We want the biaxial strain in the (001) plane at which Nb2SiC (P4/mmm) has an in-plane stress of -5.7 GPa, give or take 1.0 GPa, and find it with MACE-MPA-0 in MACE. Only the settings -2, -1, +1 and +2 % are available for runs.

A first calculation at +1 % yields 4.9 GPa. So far the result is too high, and we know that more stretching needs more tensile stress. That points to -2 % as the next setting. It gives -12.2 GPa. From a straight line through the last two runs, the target should lie near -0.9 %. A run at -1 %, the nearest setting on offer, gives -5.6 GPa. This meets the target of -5.7 GPa within the tolerance, so no further runs are needed.